Finding a crystal with the wanted electron affinity among films with (11-20) faces

We have 13 films with (11-20) faces and want the one whose electron affinity is 3.0 eV, give or take 0.1 eV. Using PBE in Quantum ESPRESSO, we compute the electron affinity candidate by candidate. We start from known values. Earlier calculations give the following band gaps:

```
candidate           crystal structure                    film  band gap (eV)
ZnCd2Hg2Te5(11-20)                R3m                   4.6 Å          1.627
Mg4CdS5(11-20)                    R3m                   6.1 Å          2.643
MgSiO3(11-20)                     R3c                   4.9 Å          3.246
Ca2NCl(11-20)                   P-3m1                   7.2 Å          0.864
Ga5Sb3As2(11-20)                  R3m                   6.4 Å          0.246
CuInS2(11-20)                    P3m1                   3.9 Å          1.051
MgZn4SeS4(11-20)                  R3m                   7.8 Å          2.551
AlGaAsN(11-20)                    R3m                   7.2 Å          0.423
ScTlS2(11-20)                P6_3/mmc                   9.5 Å          1.464
Al3In2Sb4As(11-20)                R3m                   8.9 Å          0.872
K2NaCl3(11-20)                  P-3m1                   8.6 Å          4.360
Zn2CdHgS4(11-20)                 P3m1                  10.0 Å          1.457
In2BiSb(11-20)                      –  7 Å, Bi at the surface          0.231
```

Earlier results give a guide for films with (11-20) faces: when the band gap is larger, the electron affinity is mostly smaller.

The first candidate is MgZn4SeS4(11-20), and its electron affinity comes out as 3.6 eV. Above the target, so we choose MgSiO3(11-20), whose band gap of 3.246 eV is larger, and obtain 3.0 eV. This crystal meets the target, and we stop after two runs.